For 10 crystals of space group P6/mmm, the question is which one has a shear modulus of 28.50 GPa, give or take 3.00 GPa. The shear modulus of each candidate is calculated in turn with PET-OMAD-S in UPET 0.3.1.

From earlier calculations, the candidates have the following values of the mean nearest-neighbour distance.

```
candidate  mean nearest-neighbour distance (Å)
Sn                                        3.01
LaMg3Si2                                  2.84
LaIn3Si2                                  2.94
InAg                                      2.86
BaSi2                                     2.73
WO3                                       1.90
WS3                                       2.33
WSe3                                      2.45
LaYRu6B4                                  2.31
NaSb3O9                                   2.01
```

Earlier results for crystals of space group P6/mmm show that those with a larger mean nearest-neighbour distance mostly have a lower shear modulus. This guides the choice of candidates.

Starting with InAg, the calculation gives 22.19 GPa. That is too low, so a crystal with a smaller mean nearest-neighbour distance comes next: LaMg3Si2, with 2.84 Å. It gives 24.99 GPa. The result falls short of the target. Moving to a smaller mean nearest-neighbour distance, the next candidate is BaSi2 (2.73 Å), which gives 16.45 GPa. Contrary to the rule of thumb, BaSi2 took the value further from the target. Clearly mean nearest-neighbour distance does not decide everything, and the search continues. With the result too low, WSe3 follows, having a smaller mean nearest-neighbour distance of 2.45 Å. It gives 27.47 GPa. Here the search is complete. This is the crystal that matches 28.50 GPa.